The task was to identify, among 10 crystals that contain chromium, a crystal with a Young's modulus of 141 GPa ± 4 GPa. I calculated candidates one by one using MACE-MPA-0 in MACE 0.3.16.

The volume per atom of each candidate is known from earlier calculations and is listed below.

| candidate | structure | volume per atom (Å³) |
|---|---|---|
| TiCrAlC | P-6m2 | 12.5 |
| NbCrO4 | Cmmm | 11.3 |
| CrFeNiPt | Pmm2 | 12.9 |
| Cr6SiAs | Pm-3 | 11.5 |
| VCrAs2 | P-3m1 | 15.9 |
| TiCr2WC2 | P4mm | 10.8 |
| TiCrAlC | P3m1 | 12.4 |
| CrFeNi3Pt3 | P-4m2 | 13.3 |
| Hf2NbCr2N5 | R3m | 10.4 |
| Cr3Ga2Fe3C2 | P-4m2 | 11.2 |

Earlier results for crystals that contain chromium link the two properties: a larger volume per atom mostly means a lower Young's modulus. I pick the candidate accordingly. My first calculation was for CrFeNiPt. It gave 223 GPa. To bring the value down, I picked VCrAs2, with a larger volume per atom (15.9 Å³), and got 139 GPa. That matches the target of 141 GPa within the tolerance, so this is the crystal I was after.